This part of the work searches over biaxial strain in the (0001) plane for Mo4Se7S (P3m1) until its mean nearest-neighbour distance matches 2.5074 Å to within 0.0010 Å, using PBE+D3(BJ) calculations in VASP. Runs are only possible at -3.6, -2.4, -1.2 and 0 %.

The first run, at -3.6 %, gives 2.4863 Å. So far the result is too low. Since stretching a crystal usually moves its atoms apart, we moved to -2.4 % next, and that gave 2.4927 Å. A linear estimate from the last two runs points to about +0.4 %. The nearest available setting is 0 %, and it gives 2.5070 Å. With that inside the tolerance, we can stop. The search used three runs altogether.